### Dependence of the density of YScSb4 (Amm2) on the biaxial strain in the (100) plane

The question here is which biaxial strain in the (100) plane gives YScSb4 (Amm2) a density of 6.728 g/cm³, within 0.006 g/cm³. It is answered by a series of PET-OMat-S calculations in UPET. Calculations are available only at the settings -3.6, -2.4, -1.2 and 0 %.

At 0 %, the first calculation yields 6.602 g/cm³. It is established that stretching a crystal usually lowers its density. Since the value so far is too low, the search moved to -1.2 %, where the calculation gave 6.645 g/cm³. From the last two runs, a linear estimate puts the target at roughly -3.5 %. At -3.6 %, the nearest setting available, the result is 6.731 g/cm³. That result is within the tolerance, and the search is complete after three runs.